## Search for the pressure that yields a target volume per atom in Sn4TeSeS2 (Pm)

The pressure required for the volume per atom of Sn4TeSeS2 (Pm) to reach 23.383 Å³, within a tolerance of 0.200 Å³, is located by a series of PBEsol runs in the unnamed code. Only the settings 0, 1.5, 3 and 6 GPa were accessible to the calculations.

The search is started at 1.5 GPa, where 25.429 Å³ is obtained.

The current value was too high. Given that pressure lowers the volume per atom, a run at 6 GPa was carried out, and 23.389 Å³ was found.

This result is within the tolerance, so the search was concluded.